This search concerns Mg2Zn5O7 (Cm). We want the biaxial strain in the (001) plane at which its density is 4.84 g/cm³, within 0.01 g/cm³. All runs use PBEsol in VASP. Only the settings -2.4, -1.2, 0, +1.2 and +2.4 % can be used for the runs.

Run 1 is at -1.2 %. We get 4.94 g/cm³. With +1.2 % we get 4.82 g/cm³. We chose this setting because the last value was too high and stretching a crystal usually lowers its density. Between -1.2 % and +1.2 % the target must be crossed. So the next run is at 0 %. This gives 4.88 g/cm³. The closest result is 4.82 g/cm³, from +1.2 %. It is still outside the tolerance. The target 4.84 g/cm³ lies between the results for the neighbours 0 % and +1.2 %. A straight line between these results crosses the target at about +0.8 %.